I used MS2 in GPAW 26.7.0 to find which of 12 crystals of two elements reaches a shear modulus of 134.51 GPa. The tolerance was 6.00 GPa, and each run covered one candidate.

Each candidate's mean nearest-neighbour distance is known from earlier calculations, as follows:

| candidate | structure | mean nearest-neighbour distance (Å) |
|---|---|---|
| SiGe | wurtzite | 2.40 |
| CdSe | wurtzite | 2.64 |
| BP | wurtzite | 1.95 |
| BAs | wurtzite | 2.06 |
| CdTe | wurtzite | 2.81 |
| AgCl | rock salt | 2.77 |
| NbC | rock salt | 2.23 |
| GaSb | zinc blende | 2.65 |
| InAs | zinc blende | 2.64 |
| PbS | rock salt | 2.97 |
| SiGe | Pmma | 2.38 |
| GeS | rock salt | 2.69 |

Among crystals of two elements, a larger mean nearest-neighbour distance mostly goes with a lower shear modulus. That is what earlier results show. It guided my choice here.

The first candidate is PbS. Its shear modulus comes out as 32.02 GPa.

Too low, so I picked SiGe (wurtzite), whose mean nearest-neighbour distance is smaller at 2.40 Å. Its result is 62.67 GPa.

This falls short. BAs has a smaller mean nearest-neighbour distance, 2.06 Å, so I tried it next. It gives 138.36 GPa.

This is the one. The search among the crystals stops here.